Among 14 crystals that contain gallium, we search for one with a bulk modulus of 140.0 GPa, within 5.0 GPa, calculating each candidate in turn with SevenNet-l3i5+D3(BJ) in SevenNet 0.13.0. Each candidate's volume per atom comes from earlier calculations and appears in the table below.

```
candidate	volume per atom (Å³)
Ga8Te3Se3S2 (Pm)	26.08
Ga3InSe4 (P3m1)	25.70
Al2GaBi3 (Imm2)	32.42
BaGaBCl2O3 (P6_3/m)	16.78
Al2GaInSbAs3 (Cm)	25.94
GaIn2Sb3 (Cc)	32.66
GaInN2 (P-4m2)	13.54
GaIn4N5 (I-4)	14.86
GaIn5Se5S (P3m1)	28.28
GaIn3N4 (P-43m)	14.63
GaInCu2O4 (P-6m2)	12.46
Ga4SbAs2P (Amm2)	23.41
Li2Ga2SeS3 (C2)	20.17
GaInS2 (R3m)	24.00
```

In earlier results for crystals that contain gallium, candidates whose volume per atom is larger mostly have a bulk modulus that is lower. This guides which one the search tries.

First up is Ga4SbAs2P, yielding 65.0 GPa. Too low. We turn to GaInN2, whose volume per atom is smaller at 13.54 Å³, and obtain 152.7 GPa. On a straight line, the target sits at a volume per atom around 14.97 Å³. We pick GaIn4N5, whose volume per atom of 14.86 Å³ comes closest, and obtain 140.1 GPa. The result meets the target of 140.0 GPa, so this crystal is the answer.